A search of films with (11-20) faces by electron affinity

Which of 14 films with (11-20) faces has an electron affinity of 4.9 eV, within 0.1 eV? To find out, I calculated the electron affinity for one candidate at a time. I used PBEsol+D3 in GPAW 26.7.0. Before these calculations, all structures were relaxed with r2SCAN.

Earlier calculations provide the band gap of all candidates. These values are listed below.

\begin{tabular}{lrrr}
\hline
candidate & crystal structure & film & band gap (eV) \\
\hline
GaInP2(11-20) & P3m1 & 6.0 Å & 1.10 \\
Al2GaN3(11-20) & P-3m1 & 8.7 Å & 0.58 \\
NaInSe2(11-20) & R-3m & 9.9 Å & 0.98 \\
MgBeHgS3(11-20) & P3m1 & 7.7 Å & 1.94 \\
AlP(11-20) & wurtzite & 9.7 Å & 1.86 \\
MgSe(11-20) & wurtzite & 8.4 Å & 2.85 \\
MgCd2Te2Se(11-20) & P3m1 & 6.7 Å & 1.82 \\
Al2InBP4(11-20) & P3m1 & 9.4 Å & 0.92 \\
GaAgO2(11-20) & R-3m & 9.0 Å & 0.69 \\
ZnHgTeS(11-20) & P3m1 & 8.6 Å & 1.21 \\
InAlSb2(11-20) & R3m & 4.5 Å & 1.31 \\
GaInS3(11-20) & R3c & 6.4 Å & 1.12 \\
Al2GaAs3(11-20) & P3m1 & 6.0 Å & 0.34 \\
ZnHgTeSe(11-20) & R3m & 6.4 Å & 1.21 \\
\hline
\end{tabular}

Earlier results for films with (11-20) faces show a trend. Those with a larger band gap mostly have a smaller electron affinity. We use this to guide the choice.

First, MgBeHgS3(11-20) is calculated. The result is 3.9 eV.

The value lies below the target. A crystal with a smaller band gap is therefore next. This is GaAgO2(11-20), at 0.69 eV. The result is 4.6 eV.

The last result is below the target. So I looked for a smaller band gap. Al2GaAs3(11-20) has a band gap of 0.34 eV and gives 4.9 eV.

The result lies within the tolerance. This crystal is the answer, found after three runs.